For Lu (hcp), the pressure that gives an electron–phonon coupling constant of 0.601 within 0.009 is determined with PBEsol, using the unnamed plane-wave code. Runs are possible only at the following settings: 0, 2, 4 and 8 GPa.

At 0 GPa, a value of 0.571 is obtained in the first run. The first run was made at one end of the available settings, and its value was too low. Only settings on one side remain, so 4 GPa was run next. It gave 0.638.

From a straight line through the two most recent results, the target is expected near 1.8 GPa. At 2 GPa, the closest available setting, 0.600 is obtained. The tolerance is met, and the search is concluded after three runs.